At which number of layers does the electron affinity of LiHO (P4/nmm) come to 0.58 eV, within 0.01 eV? This was determined from r2SCAN+D3(BJ) calculations performed in VASP 6.6.1. Runs are available at 1, 2, 3 and 5 layers and at no other settings.

The first calculation, at 3 layers, gave 0.60 eV. The result lies above the target. To establish the trend, a second point was calculated at 1 layer, giving 0.71 eV.

The step took the value away from the target. A run on the other side, at 5 layers, returned 0.58 eV. With this value inside the tolerance, the search was concluded.